Determination of the thickness of a film with (11-20) faces at which Cd4Te2SeS (R3m) reaches a target electron affinity

Objective: find the thickness of a film with (11-20) faces at which the electron affinity of Cd4Te2SeS (R3m) reaches 3.990 eV within 0.030 eV. Each run is a PBEsol calculation in VASP. Runs are available only at the following settings: 4.4, 6.6, 8.8 and 11 Å.

Run 1, at 8.8 Å: 4.137 eV. This is above the target. One run does not show in which direction to move, so a second run is made at 6.6 Å. It gives 3.983 eV. The tolerance is met. No further runs are made.